**The biaxial strain in the (100) plane at which Ni3PdSi4 (Pm) reaches a given volume per atom**

Let us ask at what biaxial strain in the (100) plane the volume per atom of Ni3PdSi4 (Pm) equals 13.062 Å³, allowing a tolerance of 0.020 Å³. The answer comes from calculations with PBE, made in VASP 6.6.1. Only a discrete set of settings can be examined here, namely 0, +0.75, +1.5 and +2.25 %.

The search starts at 0 %, where the calculation gives 12.957 Å³.

The value so far is too low. Since stretching a crystal usually gives it more volume, the next setting lies on the side that corrects this, and it is +0.75 %. It gives 13.075 Å³.

This lies within the tolerance of the target, so the search ends after two runs.

An interpolation between the runs places the exact value of 13.062 Å³ at about +0.667 %.